This exercise looks for a band gap of 1.12 eV, within 0.08 eV, among 9 crystals of space group Pc. Candidates are run one after the other with LDA in GPAW. Before the calculations, each structure was relaxed using r2SCAN. The mean atomic mass of every candidate is already known and is listed below.

```
candidate     mean atomic mass (u)
SiGeO4                          27
TaNbP2                          84
HfWO4                           71
TiWO4                           49
TaNbW2Si6Ge2                    80
ZnAg2SiS4                       55
ZnCdSiGeO6                      37
TiSeS                           53
SnSeS                           77
```

Within crystals of space group Pc, earlier results show that the band gap is mostly smaller when the mean atomic mass is higher. Candidates are chosen with this in mind.

For HfWO4, the first candidate, the calculation gives 0.00 eV. This is too low, so the next candidate has a lower mean atomic mass: TiSeS, with 53 u. It gives 1.09 eV. This crystal is the one that was looked for, and the search ends.